At which biaxial strain in the (001) plane does WTeSe (Pm) have a volume per atom of 23.145 Å³, to within 0.020 Å³? Calculations with PBE+D3(BJ) in VASP are used to answer this. The available settings are -1, 0, +1 and +2 %, and runs at settings in between are not possible.

The search begins at -1 %, which gives 22.693 Å³. Our value at this stage is too low, and stretching a crystal usually gives it more volume. The next setting is therefore 0 %, with a result of 22.921 Å³. From the last two runs, a straight line puts the target at about +1.0 %. Closest to that is +1 %, with a result of 23.049 Å³. A straight line through the last two runs reaches the target at about +1.8 %. The nearest available setting is +2 %, which gives 23.156 Å³. Being within the tolerance, this result concludes the search.